We look for the shear strain between [110] and [001] that brings the electron mean free path at 300 K of Na (bcc) to 38.85 nm, allowing a deviation of 0.07 nm. Each run uses PBEsol in the unnamed plane-wave code. Calculations can only be carried out at the following settings: 0, +2.25, +4.5 and +6.75 %.

Starting at +6.75 %, we obtain 37.47 nm. Next comes +2.25 %, which gives 38.71 nm. It is chosen because the first run, made at the extreme setting, gave a value that was too low, so only settings on the opposite side are left to try. The last step went the right way but not far enough, so the next run is at 0 %, further on. It gives 38.88 nm. This is within the tolerance of the target, so the search ends here.